Calculations with HSE06@PBE in GPAW locate the strain along [100] under uniaxial stress that brings the band gap of Mg3ZnSe2S2 (I4/mmm) to 1.039 eV, within 0.007 eV. Structural relaxation preceded the calculations and was done with PBE. Values exist only at 0, +0.75, +1.5 and +2.25 %, with no intermediate settings.

The search starts at 0 %, with 0.949 eV. The next run uses +1.5 % and gives 1.021 eV. It lies on the only remaining side, because the first run, at an extreme setting, was too low. The last step went the right way but not far enough, so +2.25 % is next, giving 1.058 eV. Between the neighbouring settings +1.5 % and +2.25 %, the result passes 1.039 eV, but neither setting comes within the tolerance. +1.5 % comes closest, with 1.021 eV. A linear estimate puts the target at about +1.86 %.

All runs are summarized below in the order in which they were carried out.

\begin{tabular}{lr}
\hline
strain (\%) & band gap (eV) \\
\hline
0 & 0.949 \\
1.5 & 1.021 \\
2.25 & 1.058 \\
\hline
\end{tabular}